For GaAlN2 (R-3m), a lattice parameter c of 14.314 Å is wanted, within 0.008 Å. The share of Ga replaced by Ge that gives it is found from r2SCAN calculations in the unnamed plane-wave code. Only the settings 0, 6.25, 12.5 and 25 % are available for runs.

At 12.5 %, a first value of 14.386 Å is obtained.

This result is too high. To find the direction, a second run is needed. At 0 %, it gives 14.313 Å.

With this, the tolerance is met after two runs. No further runs are made.